## Finding the biaxial strain in the (001) plane at which HfGeO4 (Cmmm) has a given band gap

The task is to find the biaxial strain in the (001) plane at which HfGeO4 (Cmmm) has a band gap of 3.852 eV. A deviation of 0.008 eV is allowed. Each run is a calculation with evGW0@r2SCAN, done in VASP 6.6.1. The atomic positions and cells had already been relaxed with r2SCAN. The allowed settings are 0, +1, +2 and +3 %. We cannot run a calculation at any other setting.

The first setting is 0 %. The value there is 3.904 eV. Since the first run sits at the end of the range and gives a value that is too high, only one direction is open. We try +1 %. This gives 3.849 eV. The target of 3.852 eV is reached within the tolerance. The search ends after two runs. Between the runs, interpolation puts the exact value of 3.852 eV at about +0.95 %.